Using PBE in VASP 6.6.1, runs on ScRuP (P-62m) are made at several values of biaxial strain in the (0001) plane until the mean nearest-neighbour distance comes to 2.526 Å, within 0.002 Å. Calculations could be carried out only at the following settings: -2, -1, 0, +1 and +2 %.

The series began at 0 %, with a result of 2.534 Å. Given that stretching a crystal usually moves its atoms apart, a value that is too high indicates on which side the next setting should lie. Accordingly, −1 % was chosen and gave 2.526 Å. The target is thus met within the tolerance, and the search concludes.